Using GPAW 26.7.0 with PBE, we determine the pressure at which the lattice parameter c of TaMoN2 (P-6m2) comes to 11.3771 Å, allowing a tolerance of 0.0020 Å. Runs are limited to 0, 2, 4 and 6 GPa, and no intermediate settings are available.

A first calculation is made at 2 GPa and gives 11.3605 Å.

Physically, pressure usually shortens the lattice parameters. As the value so far is too low, the next run was made with 0 GPa, which yields 11.3776 Å.

The result is within the tolerance of the target value, so no further runs are needed.

Between the runs, the value 11.3771 Å itself would correspond to roughly 0.06 GPa.